### Finding the biaxial strain in the (0001) plane that gives WMoTe2S2 (P-6m2) a target density

The aim is to find the biaxial strain in the (0001) plane at which WMoTe2S2 (P-6m2) has a density of 8.193 g/cm³, to within 0.020 g/cm³. Calculations use MACE-MPA-0+D3(BJ) in MACE. Only the settings -1.5, -0.75, 0, +0.75 and +1.5 % can be used.

The search begins at 0 %, which gives 7.977 g/cm³.

The last result is too low, and stretching a crystal usually lowers its density. The next setting is -1.5 %. It yields 8.185 g/cm³.

This is within the tolerance, so the search ends.